We want the ionisation energy of BaGa2As2 (P2_1/c) to come to 3.880 eV, give or take 0.040 eV, by changing the thickness of a film with (010) faces. Each run is a calculation with PBE in SIESTA. Only the following settings are available for runs: 5.1, 10.1, 15.2 and 20.2 Å.

At 20.2 Å, the starting point, the result is 4.054 eV.
The result at the extreme setting exceeds the target, which leaves settings on a single side. Of these, 15.2 Å is the next to run, and it returns 3.967 eV.
The change was in the right direction but too small. Going further, to 5.1 Å, we find 3.199 eV.
Between 5.1 Å and 15.2 Å the value must pass the target. Trying 10.1 Å, we get 3.872 eV.
This result is close enough to the target of 3.880 eV, and we stop here after four runs.

For reference, all runs are collected in the following table in the order they were made.

| thickness (Å) | ionisation energy (eV) |
|---|---|
| 20.2 | 4.054 |
| 15.2 | 3.967 |
| 5.1 | 3.199 |
| 10.1 | 3.872 |